Among 12 crystals that contain copper, we want one whose formation energy is −0.78 eV/atom, within 0.03 eV/atom. The formation energy is calculated for each candidate in turn, with PBEsol in the unnamed plane-wave code. For each candidate, the mean nearest-neighbour distance from earlier calculations is listed below.

| candidate | mean nearest-neighbour distance (Å) |
|---|---|
| GaCu2BS4 (I-42m) | 2.0665 |
| CoCuAg2 (Heusler) | 2.6231 |
| CuAuTe2 (R-3m) | 2.7436 |
| InCuSn (Amm2) | 2.8185 |
| GaCu4Ag2Sn (Amm2) | 2.5852 |
| Cu6GeSn (Pmm2) | 2.5759 |
| Cu2SnO3 (Imm2) | 1.9723 |
| Cu3Pd (Cu3Au type) | 2.5837 |
| Ti3Cu2P6TeO24 (R3) | 1.6247 |
| Al2CuAgS4 (I-4) | 2.2953 |
| CuSnP2 (I-42d) | 2.3149 |
| BaNiCu2 (R3m) | 2.5364 |

Earlier work on crystals that contain copper gives a useful rule of thumb: larger mean nearest-neighbour distance, mostly higher formation energy. That is what steers the next pick.

1. First up is InCuSn, with a formation energy of 0.06 eV/atom.
2. Since the value is too high, we try CuSnP2, which has a smaller mean nearest-neighbour distance of 2.3149 Å. Result: −0.03 eV/atom.
3. Too high. Next is Cu2SnO3, whose mean nearest-neighbour distance is smaller at 1.9723 Å, and it gives −0.77 eV/atom.

This crystal fits the requirement, which wraps up the search after three runs.